## Finding the share of Mg replaced by Zn that gives Mg2Si (antifluorite) a chosen density

This section searches for the share of Mg replaced by Zn that gives Mg2Si (antifluorite) a density of 3.51 g/cm³, within 0.20 g/cm³, using r2SCAN in the unnamed code. The available settings are 0, 25, 50, 87.5 and 100 %. Calculations at any other setting cannot be requested.

The search begins with a run at 25 %, which gives 2.68 g/cm³. This is below the target, and one run does not show which way to go, so a second run is made at 87.5 %. It gives 4.81 g/cm³. A straight line through the last two runs reaches the target at about 49 %. The nearest setting available is 50 %, which gives 3.51 g/cm³. This meets the target within the tolerance, and the search is complete after three runs.